The question here is which share of S replaced by Te gives ZnS (wurtzite) a gap between filled and empty levels of 2.55 eV, within 0.10 eV. It is answered by a series of r2SCAN+D3(BJ) calculations in the unnamed code. Calculations are available only at the settings 0, 5.56, 12.5 and 25 %.

The search begins at 0 %, where the result is 2.85 eV.

First run: extreme setting, value too high. Only the settings on one side remain, so 5.56 % comes next. Result: 2.58 eV.

That result is within the tolerance, and the search is complete after two runs.